ScInTe2S (single layer): minimum direct gap as a function of biaxial strain in its plane

The question addressed was at what biaxial strain in its plane the minimum direct gap of ScInTe2S (single layer) would be 1.13 eV, with a tolerance of 0.01 eV. It was answered by a series of PBEsol calculations in GPAW 26.7.0. No settings other than -1, 0, +1 and +2 % could be used for the runs.

The initial setting was 0 %, for which 1.17 eV was obtained. The value was above the target. To establish the direction of change, a second run was made at +2 %, and it gave 1.22 eV. A linear estimate from the last two runs placed the target near -1.6 %. The run was made at the closest available setting, -1 %, and gave 1.13 eV. The value was within the tolerance, so the search concluded after three runs.